A longitudinal speed of sound of 5.86 km/s, within 0.10 km/s, is sought among 11 crystals that contain copper. The longitudinal speed of sound of each candidate is obtained separately from a PET-OMAD-S calculation in UPET.

Values of the volume per atom from earlier calculations are available for all candidates and are shown below.

| candidate | structure | volume per atom (Å³) |
|---|---|---|
| AlCu3Rh2O6 | C2/m | 10.98 |
| Ga2InCu3O6 | C2/m | 11.76 |
| CuSbN2 | I-42d | 13.14 |
| Mg2ZnCuS4 | P4mm | 16.14 |
| CuAg2Pb | Pmn2_1 | 18.18 |
| CaCu2Pt3 | Cmmm | 16.35 |
| KCuO | I4/mmm | 19.25 |
| Cu3AgBr4 | Pm-3m | 19.63 |
| Li2CuP | P6_3/mmc | 13.12 |
| Al2CuAgS4 | I-42m | 19.29 |
| Ti4Al3Cu | I4/mmm | 15.24 |

The choice is guided by earlier results for crystals that contain copper, in which the longitudinal speed of sound mostly falls as the volume per atom rises.

1. The crystal Al2CuAgS4 comes first, and its longitudinal speed of sound turns out to be 5.49 km/s.
2. Since the result lies below the target, the next candidate should have a smaller volume per atom. The crystal CuAg2Pb, with 18.18 Å³, gives 3.07 km/s.
3. The result for CuAg2Pb moved away from the target, against the rule of thumb, so the volume per atom is clearly not all that counts. The search continues nonetheless. To bring the result up, a crystal with a smaller volume per atom is needed, and AlCu3Rh2O6, with a volume per atom of 10.98 Å³, gives 6.20 km/s.
4. By a linear estimate from the last two results, the target corresponds to a volume per atom near 11.76 Å³. The closest remaining candidate is Ga2InCu3O6 (11.76 Å³), which yields 5.90 km/s.

The result lies within the allowed deviation from the target, and this crystal ends the search.